Using r2SCAN+rVV10 in VASP 6.6.1, I calculate the maximum gap near the Fermi level of 8 point defects in crystals that contain tungsten one by one until one comes to 0.548 eV, within 0.010 eV.

Here is the distance to the site's neighbours of each candidate, as known from previous calculations.

```
candidate   crystal structure                      defect  mean distance to neighbours (Å)
WMo3Te4S4                  Pm  Ta-doped, cell of 24 atoms                            2.603
WMoSe2S2                P-6m2  Sb-doped, cell of 24 atoms                            2.734
WSeS                    P-6m2  Cl-doped, cell of 24 atoms                            2.550
WMo3Te6Se2                 Pm                    8.33% Bi                            2.870
WTe2                 P6_3/mmc   I-doped, cell of 24 atoms                            2.786
W2Mo2Se7S                P3m1  Ta-doped, cell of 36 atoms                            2.564
W4TeSe7                  P3m1   I-doped, cell of 36 atoms                            2.815
WMoTe4                  P-6m2   I-doped, cell of 24 atoms                            2.788
```

Among point defects in crystals that contain tungsten, earlier results show that a larger distance to the site's neighbours mostly comes with a larger maximum gap near the Fermi level. So I use the distance to the site's neighbours to decide which candidate to try.

I start with Sb-doped WMoSe2S2. The calculation gives 0.786 eV.

Since the value is too high, I move to Ta-doped W2Mo2Se7S, whose distance to the site's neighbours is smaller at 2.564 Å. The result is 0.259 eV.

I need a higher value, so I go to a crystal with a larger distance to the site's neighbours. For Ta-doped WMo3Te4S4, with 2.603 Å, I get 0.557 eV.

This is the crystal I was after, which ends the search.